You want to know what biaxial strain in the (001) plane brings the band gap of SiGe3Sn2N8 (Cm) to 1.07 eV, give or take 0.01 eV. I find out with vdW-DF-cx in VASP. Before these calculations, PBEsol serves to relax the crystal structures. I can run the calculations at 0, +0.5, +1 and +1.5 % and at no other settings.

At 0 %, the first run comes out at 1.16 eV.

The first run was made at an extreme of the available settings, and the value obtained was too high. Only the settings on one side therefore remain, and +1 % is taken next. It gives 1.07 eV.

This lies within the tolerance, so I stop the search.